The volume per atom of HfTiO4 (P2_1) was calculated with VASP 6.6.1 at the r2SCAN level for several values of the strain along [001] under uniaxial stress, until a value of 10.589 Å³ was reached within 0.009 Å³. Runs can be performed only at the settings 0, +1, +2 and +3 %, and no intermediate values are accessible.

The search was started at 0 %, where 10.525 Å³ was found. The value obtained so far was too low. Since stretching a crystal usually gives it more volume, the search moved to +2 %, which gave 10.650 Å³. A linear estimate based on the last two results places the target near +1.0 %. The closest available setting is +1 %, at which 10.589 Å³ was obtained. The deviation from the target of 10.589 Å³ is smaller than the tolerance, and the search was stopped at this point.